Which of 12 crystals of space group C2/m has a density of 6.165 g/cm³, within 0.200 g/cm³? I calculate the density with LDA in VASP 6.6.1, one candidate at a time.

For all candidates, the mean atomic mass is known in advance:

\begin{tabular}{lr}
\hline
candidate & mean atomic mass (u) \\
\hline
ZnSnO3 & 46.42 \\
Sc2Ti2O7 & 27.06 \\
ZrHf2Se2S4 & 81.60 \\
Al3InO6 & 29.18 \\
As2Te3 & 106.53 \\
GeSn3Se2S6 & 64.92 \\
Pb2SeS & 131.36 \\
Ti2TaNbSe8 & 83.45 \\
Sc3GaIn2N6 & 43.19 \\
Li3AlGa2O6 & 23.60 \\
BiSb6 & 134.22 \\
Na6ZnSn2 & 48.97 \\
\hline
\end{tabular}

I chose candidates with this in mind: among crystals of space group C2/m, earlier results show that the density is mostly higher where the mean atomic mass is higher. The first candidate is Pb2SeS, with a density of 8.280 g/cm³. That is too high, so I take a crystal with a lower mean atomic mass next: ZrHf2Se2S4, with 81.60 u. It gives 6.198 g/cm³. This is the crystal I was looking for.